Finding the pressure that gives AlP (zinc blende) a chosen band gap

We want the pressure at which AlP (zinc blende) has a band gap of 1.60 eV. A deviation of up to 0.01 eV is acceptable. The calculations use PW91 in FLEUR. Structure relaxation was done separately, with PBEsol. Runs are available only at 0, 1.5, 3 and 6 GPa.

The first run, at 6 GPa, gives 1.48 eV. The search starts at the edge of the range of settings. That first value is already too low. So every remaining candidate lies on one side. Next comes 1.5 GPa. The result is 1.57 eV. A linear estimate from the last two runs points to about 0.0 GPa. The closest setting we can use is 0 GPa. The result there is 1.60 eV. This meets the target within the tolerance. The search took three runs.